### Finding the strain along [001] under uniaxial stress that gives PbTiO3 (P4mm) the wanted volume per atom

Our question is this: which strain along [001] under uniaxial stress brings the volume per atom of PbTiO3 (P4mm) to 12.50 Å³, to within 0.02 Å³? To find out, we run calculations with PBEsol in VASP 6.6.1. Only the settings -1.5, 0, +1.5 and +3 % can be used for the runs, so we have to pick from this list.

The calculation at +3 % comes first and gives 12.82 Å³. The current result is too high. We can use what we know, namely that stretching a crystal usually gives it more volume, to pick +1.5 % as the next setting. It gives 12.71 Å³. With a straight line through the two latest results, we expect the target near -1.4 %. The nearest setting we have is -1.5 %, and there we get 12.49 Å³. This result is within the tolerance, and we are done after three runs.